### Finding the biaxial strain in the (001) plane that gives MgGa2GeN4 (Pmm2) a target maximum zone-centre phonon frequency without LO shift

The aim is to find the biaxial strain in the (001) plane that brings the maximum zone-centre phonon frequency without LO shift of MgGa2GeN4 (Pmm2) to 779.22 cm⁻¹, within 2.00 cm⁻¹. Each run is a PET-MAD-S 1.6 calculation in UPET. For reference, the available settings are -2, -1, 0, +1 and +2 %, and no others.

The first run, at 0 %, gives 774.63 cm⁻¹. Since the result is too low and the direction is not yet known, the next run is at -2 %. It yields 789.96 cm⁻¹. A linear estimate from the last two runs puts the target near -0.6 %. The closest setting that can be used is -1 %, and it gives 782.15 cm⁻¹. Neither -1 % nor 0 % gives a result within the tolerance, although the target of 779.22 cm⁻¹ lies between them and they are neighbours. The closer of the two is -1 %, at 782.15 cm⁻¹. Linear interpolation puts the target at about -0.6 %.